### Electronic permittivity of AlInS3 (Cm) as a function of strain along [010] under uniaxial stress

The aim here is to find the strain along [010] under uniaxial stress at which AlInS3 (Cm) has an electronic permittivity of 6.879, within 0.004. The electronic permittivity was calculated with PBE+D3(BJ) in ABINIT. The setting can take only the values -3, -2, -1 and 0 %, and no other values were available for the calculations.

At 0 %, the first calculation yields 6.822. Because the first run was made at an extreme setting and its value came out too low, the search can move in one direction only. With -1 %, the result is 6.854. A straight line through the last two runs reaches the target at about -1.8 %. The nearest available setting is -2 %, which gives 6.881. That result lies within the tolerance, so the search stops after three runs.